For ZnSiO3 (Ibam), I need the biaxial strain in the (100) plane that brings the density to 3.326 g/cm³, within 0.002 g/cm³. The runs use PBEsol in VASP 6.6.1. I can only run the calculation at -2, -1, 0, +1 and +2 %.

Starting point 0 %. Result: 3.341 g/cm³. So far the result is too high. I know that stretching a crystal usually lowers its density. That points to +1 %, and there I got 3.332 g/cm³.

The last two points, joined by a straight line, put the target near +1.7 %. Closest available: +2 %. It gives 3.326 g/cm³. This is close enough to 3.326 g/cm³. The search ends after three runs.